Selection among crystals of three elements by maximum zone-centre phonon frequency without LO shift

Which of 12 crystals of three elements has a maximum zone-centre phonon frequency without LO shift of 890.0 cm⁻¹, within 30.0 cm⁻¹, is determined by calculating the maximum zone-centre phonon frequency without LO shift of one candidate at a time with PET-OMat-S+D3(BJ) in UPET.

Values of volume per atom for the candidates, as obtained in earlier calculations, are collected below.

| candidate | volume per atom (Å³) |
|---|---|
| MgSnN2 (P3m1) | 14.081 |
| Si3Ge3N8 (R-3m) | 9.087 |
| Li3GaN2 (I4_1/amd) | 10.945 |
| Al3Ga5S8 (P3m1) | 21.297 |
| Ga5InAs6 (P3m1) | 23.870 |
| Al2SeS (P6_3mc) | 22.952 |
| HfSeS (P2/m) | 23.007 |
| V3In3N8 (P-6) | 14.798 |
| GaInP2 (R3m) | 22.851 |
| CdPbAs2 (I-42d) | 29.902 |
| Sc3In2N5 (I4/mmm) | 11.853 |
| MgMn2O8 (P-3m1) | 14.093 |

For crystals of three elements, earlier results indicate that the maximum zone-centre phonon frequency without LO shift is mostly lower where the volume per atom is larger. This trend is used to select the next candidate.

Starting with Al3Ga5S8, the calculated maximum zone-centre phonon frequency without LO shift is 455.6 cm⁻¹. This is below the target, so a crystal with a smaller volume per atom is taken next: Sc3In2N5, with a volume per atom of 11.853 Å³. It gives 620.6 cm⁻¹. With the value too low, the next choice is Si3Ge3N8, whose volume per atom of 9.087 Å³ is smaller. The calculation gives 897.7 cm⁻¹. The value is within the tolerance of the target, so this is the crystal that was looked for, and three runs were needed.